**Setting the strain along [0001] under uniaxial stress to reach a target mean nearest-neighbour distance in ZrN (NiAs type)**

We sought the strain along [0001] under uniaxial stress at which the mean nearest-neighbour distance of ZrN (NiAs type) reaches 2.3324 Å, within 0.0005 Å. The mean nearest-neighbour distance was calculated with r2SCAN in VASP. Only -1, -0.5, 0, +0.5 and +1 % are available as settings for the runs.

The run at 0 % gives 2.3273 Å. The current result is too low. Because stretching a crystal usually moves its atoms apart, the search moved to +1 %, which gave 2.3323 Å. With 2.3323 Å at +1 %, the target is met after two runs.